# Tuning the mean nearest-neighbour distance of Li4CuAsF3 (P6/mmm) through the strain along [0001] under uniaxial stress

At which strain along [0001] under uniaxial stress does the mean nearest-neighbour distance of Li4CuAsF3 (P6/mmm) reach 1.997 Å, within 0.001 Å? Calculations with PBEsol in VASP should answer this. Calculations can be done at 0, +0.75, +1.5 and +2.25 % and at no other setting.

A first run at 0 % comes out at 1.987 Å.

The value so far is too low. Since stretching a crystal usually moves its atoms apart, the next setting to try is +1.5 %. It gives 1.997 Å. Good enough. The search is finished.